### Selection from point defects in crystals that contain nitrogen by substitution energy

To identify which of 11 point defects in crystals that contain nitrogen reaches a substitution energy of 5.25 eV within 0.20 eV, the substitution energy is calculated candidate by candidate with PET-OMat-S as implemented in UPET.

For each candidate, the change in volume per atom obtained in earlier calculations is given in the table below.

\begin{tabular}{lrrr}
\hline
candidate & crystal structure & defect & change in volume (\%) \\
\hline
In4PN3 & P-43m & Ge-doped, cell of 32 atoms & 1.08 \\
Sc5In2N7 & C2/m & Hf-doped, cell of 28 atoms & 0.24 \\
Ti2Nb2CN3 & Pmmm & V-doped, cell of 32 atoms & -0.29 \\
Al3AsPN & Imm2 & Ge-doped, cell of 30 atoms & 0.06 \\
Ga2In2AsN3 & R3m & Zn-doped, cell of 32 atoms & -2.15 \\
Zr2TaC2N & I4/mmm & Sn-doped, cell of 30 atoms & 0.44 \\
Ga2InN3 & P3m1 & Ge-doped, cell of 36 atoms & 0.03 \\
HfTiN2 & P4/mmm & Ta-doped, cell of 32 atoms & -0.66 \\
ZrHf7CN7 & Cm & S-doped, cell of 32 atoms & 2.93 \\
Hf2Ti5N7 & C2/m & Sn-doped, cell of 28 atoms & 2.30 \\
Hf4C3N & Pm-3m & Sn-doped, cell of 32 atoms & 0.50 \\
\hline
\end{tabular}

Earlier results indicate that, within point defects in crystals that contain nitrogen, the substitution energy mostly rises with the change in volume per atom: those with a larger change in volume per atom have a higher substitution energy. The search was directed on this basis.

For Ge-doped Al3AsPN, the first crystal calculated, the substitution energy comes out as 1.11 eV. To raise the result, a crystal with a larger change in volume per atom is selected: Sn-doped Hf2Ti5N7 (2.30 %). Its calculation yields 6.43 eV. The result lies above the target. Accordingly, Ge-doped In4PN3, whose change in volume per atom of 1.08 % is smaller, is calculated next and gives 2.01 eV. After three runs, the search was concluded without a match. A change in volume per atom between 1.08 % and 2.30 % is indicated for the sought crystal by the guiding rule and the data collected, but no untried candidate lies within that range. The nearest result was that of Sn-doped Hf2Ti5N7, 6.43 eV.